Here we search 10 crystals that contain oxygen for an effective electron mass of 0.7 mₑ, allowing 0.1 mₑ. The calculations use optB88-vdW in CP2K 2026.2 and treat one candidate at a time.

Before starting, it helps to recall the band gap of the candidates, known from earlier calculations:

```
candidate             band gap (eV)
Ge3SnO8 (P2)                   1.11
HfO2 (P2_1/c)                  4.13
BaMo2Se2O11 (Cmc2_1)           2.25
ZrHf3O8 (Amm2)                 4.39
MgGaInO4 (R3m)                 1.84
Sr2TiSnO6 (I4/m)               2.73
BaSrTi2O6 (P4mm)               1.76
KNbO3 (R3m)                    2.17
TiO2 (P6_222)                  3.34
GeO2 (Fd-3m)                   2.50
```

Earlier results for crystals that contain oxygen show that those with a larger band gap mostly have a larger effective electron mass. We use this to guide the choice of candidates.

Our starting candidate is BaMo2Se2O11. Its effective electron mass turns out to be 2.1 mₑ.

The result is above the target. We therefore choose a candidate with a smaller band gap, namely Ge3SnO8 at 1.11 eV, and obtain 0.2 mₑ.

From a linear estimate based on the last two runs, the target should lie at a band gap near 1.41 eV. The closest candidate left is BaSrTi2O6, with 1.76 eV. Its result is 0.6 mₑ.

The value for BaSrTi2O6, 0.6 mₑ, lies within the tolerance, and we stop after three runs.